Finding a target maximum zone-centre phonon frequency without LO shift among crystals of space group R-3m

Which of 10 crystals of space group R-3m has a maximum zone-centre phonon frequency without LO shift of 585.55 cm⁻¹, within 60.00 cm⁻¹? The maximum zone-centre phonon frequency without LO shift is calculated for one candidate at a time with PBEsol in VASP 6.6.1.

The following table gives the known mean atomic mass of every candidate.

<table>
<tr><th>candidate</th><th>mean atomic mass (u)</th></tr>
<tr><td>Sr2BrN</td><td>67.29</td></tr>
<tr><td>NaCrSe2</td><td>58.23</td></tr>
<tr><td>Ba2IN</td><td>103.89</td></tr>
<tr><td>KPt2S3</td><td>87.57</td></tr>
<tr><td>KHF2</td><td>19.53</td></tr>
<tr><td>NaAs3</td><td>61.94</td></tr>
<tr><td>NaYbSe2</td><td>88.50</td></tr>
<tr><td>Mg6ZnSe7</td><td>54.57</td></tr>
<tr><td>ZnCN2</td><td>26.35</td></tr>
<tr><td>Ca2N</td><td>31.39</td></tr>
</table>

Trend from earlier results, limited to crystals of space group R-3m: higher mean atomic mass, mostly lower maximum zone-centre phonon frequency without LO shift. Candidates are picked accordingly.

For Mg6ZnSe7, the first candidate, the maximum zone-centre phonon frequency without LO shift comes out as 329.78 cm⁻¹.

The result falls short of the target. Next is a crystal with a lower mean atomic mass, ZnCN2 (26.35 u), which gives 2073.33 cm⁻¹.

This is too high, so the next candidate has a higher mean atomic mass: Ca2N, with 31.39 u. It gives 407.61 cm⁻¹.

The search stops here with no match. For the mean atomic mass, the results so far and the search rule give a range of 26.35 u to 31.39 u, which contains no untried candidate. In total, three runs were made, and the closest was Ca2N with 407.61 cm⁻¹.